Here 12 crystals that contain cadmium are searched for a formation energy of -0.74 eV/atom, within 0.07 eV/atom. MACE-MPA-0 runs in MACE take them one after another.

Known from earlier calculations, the volume per atom values of the candidates are as follows.

| candidate | structure | volume per atom (Å³) |
|---|---|---|
| CaCd3C4O12 | P-1 | 12.5 |
| CdHg3Te2SeS | Cm | 32.8 |
| Mg2Cd3O5 | Imm2 | 14.9 |
| Nb2Cd3P4 | P-43m | 22.7 |
| HgCdTe2 | P-4m2 | 36.9 |
| CaCdGe | P-62m | 23.4 |
| MgCd | P4/mmm | 21.7 |
| CdHgIr2O6 | Amm2 | 12.2 |
| MgCd5O6 | P3m1 | 16.3 |
| Cd4HgTe3S2 | Cm | 32.3 |
| Zn3CdS4 | R3m | 21.6 |
| Zn3CdO4 | Cm | 13.5 |

For crystals that contain cadmium, a larger volume per atom has mostly come with a higher formation energy in earlier results, and the choice uses this.

A first run on MgCd returns a formation energy of -0.09 eV/atom.

The last result is above the target, so the search moves to a smaller volume per atom. CaCd3C4O12, with 12.5 Å³, gives -1.73 eV/atom.

Joining the last two results by a straight line points to a volume per atom of roughly 18.1 Å³. MgCd5O6 lies nearest with 16.3 Å³ and yields -1.39 eV/atom.

Too low. A crystal with a larger volume per atom comes next: Zn3CdS4, at 21.6 Å³. It gives -0.75 eV/atom.

Done in four runs: this crystal is the one that was looked for.